# Band gap across crystals that contain barium: looking for a match to the target

Among 12 crystals that contain barium, the task is to find one with a band gap of 2.17 eV, within 0.10 eV. Candidates were run with r2SCAN0 in VASP 6.6.1, one by one. Be aware that the structures were not relaxed with the same method. The relaxation was done earlier with r2SCAN.

The mean atomic mass of every candidate is already known and is listed below.

<table>
<tr><th>candidate</th><th>mean atomic mass (u)</th></tr>
<tr><td>Ba2TiSnO6 (P4/mmm)</td><td>53.7</td></tr>
<tr><td>BaSc2HfO6 (P4/mmm)</td><td>50.2</td></tr>
<tr><td>Ba2TiPbO6 (P4/mmm)</td><td>62.6</td></tr>
<tr><td>BaHfGa2O6 (P4/mmm)</td><td>55.1</td></tr>
<tr><td>BaCaZr2O6 (P4/mmm)</td><td>45.6</td></tr>
<tr><td>BaHfAl2O6 (P4/mmm)</td><td>46.6</td></tr>
<tr><td>BaZr2PbO6 (P4mm)</td><td>62.3</td></tr>
<tr><td>Ba2ZrTiO6 (P4/mmm)</td><td>51.0</td></tr>
<tr><td>BaScGeF (P4/nmm)</td><td>68.5</td></tr>
<tr><td>BaAsH (R3m)</td><td>71.1</td></tr>
<tr><td>BaSbH (R3m)</td><td>86.7</td></tr>
<tr><td>BaPH (R3m)</td><td>56.4</td></tr>
</table>

Among crystals that contain barium, a higher mean atomic mass has mostly gone with a smaller band gap in earlier results, and the search uses this.

1. Starting with BaPH, the calculated band gap is 2.33 eV.
2. Too high, so we looked for a higher mean atomic mass. The choice is Ba2TiPbO6, whose mean atomic mass is 62.6 u, and the result is 3.01 eV.
3. Here Ba2TiPbO6 moved the result away from the target, against expectation from the rule of thumb. The mean atomic mass alone does not settle it, and we go on. Since the value is too high, the next candidate should have a higher mean atomic mass. That is BaScGeF, at 68.5 u, and it yields 2.23 eV.

This crystal meets the target of 2.17 eV and is the one we wanted. The search took three runs.